At which pressure does the density of VN (P4/nmm) reach 6.308 g/cm³, within 0.008 g/cm³? vdW-DF-cx calculations in SIESTA answer this. Runs can be done only at 0, 2, 4 and 8 GPa.

We start at 0 GPa and obtain 6.264 g/cm³. So far the result is too low, and pressure raises the density. The search therefore moves to 4 GPa and obtains 6.344 g/cm³.

From a straight line through the last two points, the target lies at about 2.2 GPa. At 2 GPa, the nearest available setting, the run gives 6.306 g/cm³. That meets the target 6.308 g/cm³ within the tolerance. Search complete after three runs.

All runs described above appear below in the order in which they were carried out.

```
pressure (GPa)  density (g/cm³)
0                         6.264
4                         6.344
2                         6.306
```